The aim of this search is to find the pressure at which the lattice parameter b of TiSi (Pnma) reaches 3.5650 Å, within 0.0020 Å. The question is answered with LDA calculations in CP2K 2026.2. Runs can be carried out only at 0, 2.5, 5 and 7.5 GPa, so the answer has to be found among these settings.

At 5 GPa, the first run gives a value of 3.5491 Å. So far the value is too low. Since pressure usually shortens the lattice parameters, the next setting should lie on the side that corrects this, and 0 GPa was chosen. It gave 3.5797 Å. The last two runs define a straight line that crosses the target at about 2.4 GPa. Of the available settings, 2.5 GPa is closest, and it yields 3.5644 Å. This is within the tolerance, and the search ends here after three runs.